### Tuning the band gap of Si3GeO8 (C2/m) through the strain along [001] under uniaxial stress

The task was to set the strain along [001] under uniaxial stress so that Si3GeO8 (C2/m) had a band gap of 3.735 eV, within 0.004 eV. Calculations with PBE in VASP answered it. The geometries came from an earlier relaxation with PBEsol. The available settings were -1, 0, +1 and +2 %. No others could be used.

At -1 %, the first run gave 3.803 eV. The first run had used the setting at one end of the range. Its result was too high. Only settings on one side were left. The next was +1 %. It gave 3.733 eV. That met the tolerance. The search was over after two runs. By interpolation, exactly 3.735 eV corresponded to about +0.94 %.